# Elastic constant C13 across crystals of space group P3m1: a screening study

Using vdW-DF-cx in SIESTA, candidates from 11 crystals of space group P3m1 are calculated one after another to find an elastic constant C13 of 44 GPa, within 1 GPa. The table below lists the formation energy for each candidate, taken from earlier calculations.

| candidate | formation energy (eV/atom) |
|---|---|
| Al3SbAs2 | −0.345 |
| SrCdSnH2 | −0.402 |
| Zn2NCl | −0.478 |
| MgZnSe2 | −0.944 |
| CdSn2Se2S | −0.589 |
| Zn2BrN | −0.383 |
| Ga3InTe2Se2 | −0.422 |
| BaAlSiH | −0.585 |
| Cd2HgSeS2 | −0.529 |
| Sn2PbSe2S | −0.622 |
| CdHgSeS | −0.485 |

Guiding the choice is a trend seen in earlier results for crystals of space group P3m1, where a higher formation energy mostly goes with a lower elastic constant C13.

The first candidate is Cd2HgSeS2, with an elastic constant C13 of 41 GPa.

This is too low, so a crystal with a lower formation energy is next: BaAlSiH, with −0.585 eV/atom. It gives 25 GPa.

Contrary to expectation, the value for BaAlSiH is further from the target, showing that the formation energy is not the only factor. The search continues from here. With the result too low, Sn2PbSe2S is chosen for its lower formation energy of −0.622 eV/atom. It yields 44 GPa.

Its value matches the target of 44 GPa within the tolerance, so the search ends here.